## Finding the strain along [010] under uniaxial stress that gives Co3NiSi8 (Cmmm) a chosen volume per atom

Using MACE-MPA-0 in MACE, we look for the strain along [010] under uniaxial stress at which Co3NiSi8 (Cmmm) reaches a volume per atom of 13.069 Å³, allowing a deviation of 0.005 Å³. The calculations can only be run at the following settings: -2, -1, 0, +1 and +2 %.

Our first run is at 0 %. It gives 13.043 Å³.

Our current result is too low. We know from physics that stretching a crystal usually gives it more volume. This points to +1 % as the next setting, and the calculation gives 13.067 Å³.

This meets the target. The setting sought is +1 %, with 13.067 Å³, found after two runs.